The question is which pressure brings the volume per atom of HfCo2Si2 (I4/mmm) to 12.81 Å³, within 0.02 Å³. Each run uses PBEsol in Quantum ESPRESSO. Runs can be made at 0, 2, 4 and 6 GPa and at no other settings.

At 0 GPa, the result is 12.94 Å³.

The current value is too high. As pressure lowers the volume per atom, the search steps to 2 GPa and obtains 12.82 Å³.

This is within tolerance of the target, 12.81 Å³, and the search ends after two runs.